Calculations with PBE in the unnamed code are used to find, among 8 crystals of space group C2/m that contain silver, a crystal with a maximum zone-centre phonon frequency without LO shift of 160 cm⁻¹, within 3 cm⁻¹. The candidates are treated one at a time.

For each candidate, the mean nearest-neighbour distance has been determined in previous calculations, as summarised in the table below.

```
candidate   mean nearest-neighbour distance (Å)
InAgO                                     2.179
RbYAg8                                    2.895
AgHgPd2                                   2.850
KYAg8                                     2.879
AgAuPd2                                   2.848
Ni2AgAu                                   2.689
CuAgPd2                                   2.709
Na2AgBi3S6                                2.824
```

As earlier results for crystals of space group C2/m that contain silver show, those with a larger mean nearest-neighbour distance mostly have a lower maximum zone-centre phonon frequency without LO shift, and this relationship informs the order in which candidates are examined.

For AgHgPd2, the first crystal considered, the maximum zone-centre phonon frequency without LO shift comes out as 182 cm⁻¹. The result is above the target, which points to a crystal with a larger mean nearest-neighbour distance. For RbYAg8, with a mean nearest-neighbour distance of 2.895 Å, the value obtained is 158 cm⁻¹. This crystal is therefore the one that was sought, and the search ends after two runs.